# Setting the volume per atom of NbAlN2 (P-3m1) through the biaxial strain in the (0001) plane

Which biaxial strain in the (0001) plane gives NbAlN2 (P-3m1) a volume per atom of 9.41 Å³, within 0.04 Å³? Runs with PBE in the unnamed code settle the question. Calculations are available only at the following settings: -2.4, -1.2, 0, +1.2 and +2.4 %.

The run at 0 % comes first and gives 9.80 Å³. The value so far is too high. Since stretching a crystal usually gives it more volume, the next run uses -2.4 %, which gives 9.40 Å³. The result meets the target of 9.41 Å³ within the tolerance, so no further run is needed. The search took two runs.